Looking for the biaxial strain in the (010) plane that gives ZrHfO4 (Pc) a volume per atom of 11.59 Å³ (within 0.01 Å³). Using PBEsol in the unnamed code. The available settings are -0.5, 0, +0.5 and +1 %. Nothing in between can be run.

First calculation at +1 % gives 11.66 Å³.

The result is too high. From physics, stretching a crystal usually gives it more volume. So the search goes to +0.5 %. It gives 11.59 Å³.

This is within the tolerance of the target. The search ends.